At which strain along [001] under uniaxial stress does the volume per atom of Ti4Ta3VC8 (C2/m) come to 10.489 Å³, within 0.010 Å³? The search answers this with r2SCAN calculations in VASP. Calculations are available only at -2.4, -1.2, 0, +1.2 and +2.4 %.

The starting point is 0 %. There the value is 10.421 Å³. A result that is too low calls for a change of setting. The change is chosen because stretching a crystal usually gives it more volume. +1.2 % is taken next. It yields 10.494 Å³.

This is within the tolerance. The search ends here. Interpolation between the runs puts exactly 10.489 Å³ at about +1.12 %.